We want to find the strain along [100] under uniaxial stress at which ZrHfO4 (Pmmn) has a uniaxial stress of 1.5 GPa, give or take 0.3 GPa. To get there, we run LDA in VASP. The runs are limited to -1, -0.5, +0.5 and +1 %, with nothing in between.

First try: -0.5 %, which gives -1.3 GPa. We know that more stretching needs more tensile stress. With the current value too low, the sensible next step is +1 %, and that gives 2.6 GPa. The linear estimate from the last two runs puts the target at about +0.58 %. At +0.5 %, the nearest option, we get 1.3 GPa. That lands inside the tolerance around the target of 1.5 GPa, so we stop.

The table below lists every run described so far, in the order it was made.

| strain (%) | uniaxial stress (GPa) |
|---|---|
| -0.5 | -1.3 |
| 1 | 2.6 |
| 0.5 | 1.3 |